This section seeks the pressure that brings the band gap of CdTe (zinc blende) to 1.59 eV within 0.02 eV, using a series of GLLB-SC calculations in GPAW. The crystal structures had been relaxed beforehand with r2SCAN. The set of settings at which calculations were possible is limited to 0, 1, 2, 3 and 4 GPa.

The search begins at 0 GPa, where the value obtained is 1.33 eV.

A value that is too low at an extreme setting leaves only one direction open. Accordingly, 1 GPa was examined next, and it gave 1.42 eV.

Drawing a straight line through the two most recent results suggests about 2.9 GPa. The run is therefore made at 3 GPa, the nearest available setting, and yields 1.58 eV.

Since this agrees with the target of 1.59 eV to within the tolerance, the search concludes after three runs.

All of the calculations mentioned in the preceding paragraphs are summarised below in chronological order.

| pressure (GPa) | band gap (eV) |
|---|---|
| 0 | 1.33 |
| 1 | 1.42 |
| 3 | 1.58 |